Here we search for the biaxial strain in the (001) plane at which the volume per atom of Rb2InCuCl6 (Fm-3m) equals 24.65 Å³ to within 0.05 Å³, using PET-OMAD-S in UPET 0.3.1. The workflow supports runs at -2.4, -1.2, 0, +1.2 and +2.4 % and at no other settings.

At -2.4 %, the first run gives 24.49 Å³.

With the value too low at this point, the physics helps: stretching a crystal usually gives it more volume. Following that, the next setting is 0 %, which gave 24.96 Å³.

Drawing a straight line through the last two results puts the target at about -1.6 %. We run at -1.2 %, the closest setting available, and get 24.75 Å³.

This one does not resolve. The target, 24.65 Å³, falls between the results for the neighbouring settings -2.4 % and -1.2 %, and both are outside the tolerance. -1.2 % is the closer of the two, giving 24.75 Å³. A straight-line estimate places the target at about -1.7 %.